Using PBE in FLEUR, I searched 15 crystals of three elements for a band gap of 0.79 eV, within 0.09 eV, one calculation at a time. All structures were first relaxed with LDA, and the calculations start from those.

The table gives the mean atomic mass of each candidate, which I knew beforehand:

```
candidate	mean atomic mass (u)
ScNbO4 (P-4m2)	33.6
FeRuS4 (P2/m)	47.5
FePd3Pt4 (P-4m2)	144.4
FeRuSe4 (P2/m)	78.8
Hf2AsC (R-3m)	111.0
PdAsP (Cc)	70.8
LaGa3Cu (I-4m2)	82.3
La2ScTa (Pmm2)	125.9
GaAlN2 (P-6m2)	31.2
MoSiGe (I4mm)	65.6
ScInN2 (P3m1)	46.9
MgZnF4 (Cmmm)	27.6
Cu3Ag3Sn2 (Pm)	94.0
SrSnO3 (cubic perovskite)	50.9
NiSiAs (half-Heusler)	53.9
```

Earlier results offer a useful hint for crystals of three elements. Those with a higher mean atomic mass mostly have a smaller band gap, so I chose with that in mind.

First up is GaAlN2, with a band gap of 2.19 eV. That is too high, so next comes a crystal with a higher mean atomic mass: PdAsP, with 70.8 u. It gives 0.50 eV. A linear estimate points to a mean atomic mass of roughly 64.0 u. Among the remaining crystals, MoSiGe is closest at 65.6 u, and its result is 0.00 eV. That step with MoSiGe took me further from the target, which shows that the mean atomic mass is not everything. The search goes on. Since the value is too low, I chose ScInN2, with a mean atomic mass of 46.9 u, which is lower. The result is 1.22 eV. A straight line through the last two results puts the target at a mean atomic mass of about 53.5 u. Of the remaining candidates, NiSiAs comes nearest (53.9 u), and it gives 0.00 eV. The value is too low, so the next candidate has a lower mean atomic mass: FeRuS4, at 47.5 u, giving 0.75 eV. The search ends with FeRuS4, which gives 0.75 eV, after six runs.